### Which of the crystals that contain lithium has the effective hole mass we need

The question was which of these 10 crystals that contain lithium reaches an effective hole mass of 0.152 mₑ, give or take 0.030 mₑ. I worked through them one by one with PBEsol in FLEUR MaX-R8.1. The crystal structures I started from were relaxed with PBE. Here is the band gap for each candidate, taken from earlier calculations:

| candidate | structure | band gap (eV) |
|---|---|---|
| LiBeBi | P4/nmm | 0.34 |
| Li2S | antifluorite | 3.22 |
| LiBiO2 | R-3m | 1.09 |
| LiAlC | P6_3/mmc | 1.81 |
| LiBr | rock salt | 4.74 |
| LiAgBrCl | P4/mmm | 0.91 |
| Li6AsP | P-6m2 | 0.59 |
| Cs2LiLaI6 | Fm-3m | 2.96 |
| LiInTe2 | I4/mcm | 0.41 |
| Li2Se | antifluorite | 2.84 |

Among crystals that contain lithium, a larger band gap has mostly gone with a larger effective hole mass in earlier results. I let that steer which candidate to try.

1. First up was Li2S, at 0.708 mₑ.
2. The result exceeded the target, and a candidate with a smaller band gap was chosen, Li6AsP at 0.59 eV. This gave 0.515 mₑ.
3. That was too high. I tried LiBeBi next, with a band gap of 0.34 eV, which is smaller, and found 0.157 mₑ.

So this is the crystal I was looking for, and I stopped after three runs.